Finding the strain along [111] under uniaxial stress that gives Eu3GaO (Pm-3m) a target density

Using VASP with PBE, we search for the strain along [111] under uniaxial stress at which Eu3GaO (Pm-3m) has a density of 7.336 g/cm³, to within 0.010 g/cm³. Runs can be done at -1.5, 0, +1.5 and +3 %, but not at any setting in between or beyond.

At 0 %, the first result is 7.411 g/cm³.

Physics helps here: stretching a crystal usually lowers its density. As the current value is too high, we move to +3 %. The result is 7.305 g/cm³.

Drawing a straight line through the last two points puts the target near +2.1 %, so we run at +1.5 %, the closest setting available, and get 7.356 g/cm³.

The search ends without a match. The neighbouring settings +1.5 % and +3 % give results on either side of 7.336 g/cm³, and neither falls within the tolerance. Closest is +1.5 %, at 7.356 g/cm³. Drawing a straight line between them puts the target at roughly +2.1 %.